The aim is to find, among 14 crystals of space group C2/m, a crystal whose longitudinal speed of sound comes to 5.845 km/s within 0.200 km/s. The longitudinal speed of sound of one candidate at a time is calculated with PET-OMat-S in UPET.

The table below shows the mean nearest-neighbour distance of every candidate, as known from earlier calculations.

| candidate | mean nearest-neighbour distance (Å) |
|---|---|
| LiTl2Bi3Se6 | 2.9794 |
| ZnGa4Ni | 2.4703 |
| Nb3V2N5 | 2.1172 |
| V2Co3Cu3 | 2.4386 |
| HfNb4N5 | 2.1913 |
| CoCu2 | 2.4789 |
| In2Ag3Bi2 | 2.9892 |
| Hf2TiNbO8 | 2.0377 |
| Ge6Te2Se3S | 2.7603 |
| Mg | 3.1696 |
| Sr2MnTeO6 | 2.0948 |
| MnCoSb6 | 2.5642 |
| Ge5TeSe4 | 2.8004 |
| InCuSe2 | 2.5734 |

Since earlier results for crystals of space group C2/m show that those with a larger mean nearest-neighbour distance mostly have a lower longitudinal speed of sound, the mean nearest-neighbour distance served as a guide in choosing the next candidate.

1. The search starts with Ge6Te2Se3S, whose longitudinal speed of sound comes out at 3.334 km/s.
2. To bring the value up, the search turns to HfNb4N5, which has a smaller mean nearest-neighbour distance of 2.1913 Å. Its result is 6.815 km/s.
3. According to a linear estimate based on the last two results, a mean nearest-neighbour distance of about 2.3499 Å should meet the target. Of the remaining candidates, V2Co3Cu3 lies closest at 2.4386 Å, and the calculation returns 5.844 km/s.

With this the search ended, since this crystal meets the target of 5.845 km/s, after three runs in total.